### Finding the strain along [001] under uniaxial stress that gives TeO2 (P4_12_12) a target transverse strain

Using SevenNet-0 as run in SevenNet, calculations are performed for TeO2 (P4_12_12) at several values of the strain along [001] under uniaxial stress until its transverse strain lies within 0.03 % of -0.14 %. It should be kept in mind that the runs are restricted to the settings -2, -1, +1 and +2 %.

At +2 %, the first run gives a value of -0.28 %. So far the value is too low. Since a crystal that is stretched in one direction usually shrinks across it, the next setting should lie on the side that corrects this, and -1 % was chosen. It gave 0.12 %. The last two runs define a straight line that crosses the target at about +0.9 %. Of the available settings, +1 % is closest, and it yields -0.14 %. This is close enough to the target to end the search, which took three runs in total.